### Biaxial strain in the (10-10) plane needed to reach a target volume per atom in TiO2 (P6_222)

The task is to find the biaxial strain in the (10-10) plane at which TiO2 (P6_222) has a volume per atom of 20.426 Å³, to within 0.030 Å³. The calculations use PBE in VASP. Calculations are available only at the following settings: -2, -1, 0, +1 and +2 %.

We begin at 0 %, where the calculation gives 20.163 Å³. The value so far is too low. Since stretching a crystal usually gives it more volume, the next setting to try is +2 %, which gives 20.431 Å³. The value is within the tolerance, which completes the search after two runs.